Using PBE in GPAW 26.7.0, the density of 13 crystals of space group Pmc2_1 is calculated one at a time until one comes to 10.02 g/cm³, within 0.30 g/cm³. We already know the mean atomic mass of all the candidates. They are listed here:

| candidate | mean atomic mass (u) |
|---|---|
| Mo2AsP | 74.4 |
| TiSiO4 | 23.3 |
| TiPtSi2 | 74.8 |
| CaF2 | 26.0 |
| CoNiSiGe | 54.6 |
| Pt2SiGe | 122.7 |
| TaVO5 | 44.6 |
| NiPtSiGe | 88.6 |
| PdPtSi2 | 89.4 |
| MgZnSnO4 | 38.9 |
| TaNbO5 | 50.6 |
| FeCoB2 | 34.1 |
| ZrTaSi2 | 82.1 |

The choice was guided by earlier results for crystals of space group Pmc2_1, where those with a higher mean atomic mass mostly had a higher density. Starting with ZrTaSi2, the result was 8.28 g/cm³. The result lies below the target. The next candidate was PdPtSi2, with a higher mean atomic mass of 89.4 u, and it gave 9.72 g/cm³. That matches the target of 10.02 g/cm³ within the tolerance, so this is the crystal I was looking for. It took two runs to find it.